For ScSe (rock salt), we look for the strain along [111] under uniaxial stress that gives a volume per atom of 20.67 Å³ within 0.01 Å³. The volume per atom is calculated with PBE, using VASP 6.6.1. For this question, the set of allowed settings is fixed: 0, +0.8, +1.6 and +2.4 %.

At 0 %, the first run gives 20.58 Å³. The next run uses +1.6 % and gives 20.66 Å³. This choice follows from two facts: the value so far is too low, and stretching a crystal usually gives it more volume. This lies within the tolerance around the target, and the search is complete after two runs.